It is to be determined at which pressure a density of 5.421 g/cm³ ± 0.009 g/cm³ is obtained for AlCoO3 (R-3). PET-MAD-S 1.6 calculations are run in UPET 0.3.1 for this. The runs are restricted to 0, 3, 6 and 9 GPa.

At 0 GPa, a value of 5.227 g/cm³ is found in the first run. It is known that pressure raises the density. With the current value too low, the search was therefore moved to 6 GPa, which gave 5.356 g/cm³.

The linear estimate from the last two runs is about 9.0 GPa. At 9 GPa, the closest setting available, 5.415 g/cm³ is obtained. This result is accepted, as it falls within the tolerance of the target. The search required three runs.